**Adjusting strain along [001] under uniaxial stress to reach a specified volume per atom in Ba4CaZr5O15 (Cmmm)**

Which strain along [001] under uniaxial stress gives Ba4CaZr5O15 (Cmmm) a volume per atom of 14.88 Å³, to within 0.02 Å³? This is determined by calculations with PET-OMat-S in UPET 0.3.1. No settings other than -2, -1, 0, +1 and +2 % can be run.

The first run, at 0 %, gives 14.98 Å³.

The current value is too high. Since stretching a crystal usually gives it more volume, the next run uses -2 %, which gives 14.81 Å³.

A linear estimate from the last two runs puts the target near -1.2 %. The next run is at -1 %, the closest setting available, and gives 14.89 Å³.

This matches the target within tolerance. Three runs in total.